# Finding the thickness of a film with (100) faces at which HfO2 (P4_2/nmc) reaches a target surface energy

To answer at which thickness of a film with (100) faces the surface energy of HfO2 (P4_2/nmc) reaches 0.869 J/m² within 0.007 J/m², runs with PBE in Quantum ESPRESSO are carried out. Within this work, runs are possible at 3.6, 7.2, 10.8 and 14.4 Å and at no other settings.

At 14.4 Å, the first run yields 1.010 J/m². A value that is too high at an end of the range leaves just one direction to go. So the search moves to 7.2 Å. This run gives 0.983 J/m². Although the last step moved toward the target, it fell short, and 3.6 Å is tried next, giving 0.868 J/m². Here the tolerance is met, and the search stops after three runs in total.